We have 10 crystals of space group R3m. We want one whose effective hole mass is 1.448 mₑ, give or take 0.050 mₑ. Candidates are calculated one by one with PBEsol in VASP.

We start from known values. Earlier calculations give the minimum direct gap listed here for each candidate.

| candidate | minimum direct gap (eV) |
|---|---|
| GaAsO3 | 3.340 |
| CdSnS2 | 1.302 |
| Ga5As4P | 0.621 |
| Al4InSb5 | 0.831 |
| LiSbTeO | 1.458 |
| ScAgS2 | 1.807 |
| NaSbSeO | 1.754 |
| Sc2AlInN4 | 1.526 |
| AlIn4As2P3 | 0.348 |
| InGaZnO4 | 1.159 |

Earlier results for crystals of space group R3m show a pattern. Those with a larger minimum direct gap mostly have a larger effective hole mass. This guides our choice.

Start with Al4InSb5. The calculated effective hole mass is 0.159 mₑ. That is too low. So we pick a crystal with a larger minimum direct gap: GaAsO3, whose minimum direct gap is 3.340 eV. It gives 1.567 mₑ. The result is above the target. We move to ScAgS2, with a smaller minimum direct gap of 1.807 eV. Its result is 0.421 mₑ. After three runs, the search stops without finding the crystal. The results and the guiding rule point to a minimum direct gap between 1.807 eV and 3.340 eV. No candidate left untried lies in that interval. The nearest was GaAsO3, with 1.567 mₑ.